Finding the share of Se replaced by P that gives LaSe (rock salt) the density of states near the Fermi level we want

We want to find the share of Se replaced by P at which LaSe (rock salt) has a density of states near the Fermi level of 0.572 states/eV per atom, give or take 0.020 states/eV per atom. To get there, we run PBEsol in Quantum ESPRESSO 7.5. The runs are limited to 0, 25, 50 and 75 %, with nothing in between.

At 25 %, the result is 0.477 states/eV per atom. That's too low, and from one run we can't tell which way to go, so we try 50 %. It gives 0.375 states/eV per atom. From a straight line through the last two runs, the target should be around 2 %. We run at 0 %, the nearest available setting, and get 0.576 states/eV per atom. That lands inside the tolerance around the target of 0.572 states/eV per atom, so we stop.

Here are all the runs from above, in the order we did them.

```
share replaced (%)  DOS within 0.4 eV of the Fermi level (states/eV per atom)
25                                                                      0.477
50                                                                      0.375
0                                                                       0.576
```